The question is at which biaxial strain in the (001) plane the minimum direct gap of Li2O (antifluorite) reaches 5.40 eV, within 0.03 eV. Calculations with PBEsol in Quantum ESPRESSO answer it. Runs are possible only at the following settings: -2, -1, 0, +1 and +2 %.

A first run at 0 % gives 5.35 eV.

The value falls short of the target. One result does not fix the direction. A second run at −1 % yields 5.48 eV.

Between −1 % and 0 % there is no further setting. Their results enclose the target of 5.40 eV. Each result is outside the tolerance. The nearest is 0 %. It gives 5.35 eV. The target would be reached at about −0.4 % on a straight line.